Selection by work function among films with (110) faces that contain selenium

The work function of 14 films with (110) faces that contain selenium is computed candidate by candidate at the PBEsol level in the unnamed plane-wave code until a value of 5.665 eV within 0.080 eV is obtained.

Values of the mean nearest-neighbour distance from earlier calculations are given below for all candidates.

\begin{tabular}{lrrr}
\hline
candidate & crystal structure & film & mean nearest-neighbour distance (Å) \\
\hline
Ge3Se5S(110) & – & 7 Å, S at the surface & 2.38 \\
Ag4TeSe5(110) & I4/m & 6.2 Å & 2.64 \\
Pd4As4Se3S(110) & – & 9 Å, S at the surface & 2.39 \\
PdSe2(110) & Pa-3 & 6.7 Å & 2.41 \\
LaSe(110) & – & 8 Å, La at the surface & 2.95 \\
LaPbSe2(110) & – & 8 Å, Pb at the surface & 2.96 \\
LaLuSe2(110) & – & 8 Å, Lu at the surface & 2.84 \\
Ti3SeO5(110) & – & 10 Å, Se at the surface & 1.98 \\
Cd2SeS(110) & P4/mmm & 8.3 Å & 2.69 \\
Cs2Pt3Se2S2(110) & Fmm2 & 8.4 Å & 2.59 \\
Pd4As4TeSe3(110) & – & 9 Å, Te at the surface & 2.47 \\
CdSe(110) & rock salt & 6.0 Å & 2.76 \\
CuSe(110) & zinc blende & 9.6 Å & 2.32 \\
Ti9Se4O14(110) & – & 12 Å, Se at the surface & 1.96 \\
\hline
\end{tabular}

The choice of candidates is guided by earlier results for films with (110) faces that contain selenium, in which those with a larger mean nearest-neighbour distance mostly show a smaller work function. Cd2SeS(110) is calculated first and gives 5.083 eV. The result lies below the target, and the next candidate is therefore Pd4As4TeSe3(110), whose mean nearest-neighbour distance is smaller at 2.47 Å. A value of 4.789 eV is obtained. Contrary to expectation, the result for Pd4As4TeSe3(110) departs further from the target. The mean nearest-neighbour distance thus provides only a partial guide, and the search goes on. As the result is too low, CuSe(110) is calculated next, its mean nearest-neighbour distance of 2.32 Å being smaller. It yields 5.660 eV. With this value, the target of 5.665 eV is reached, and this crystal was taken as the answer after three runs.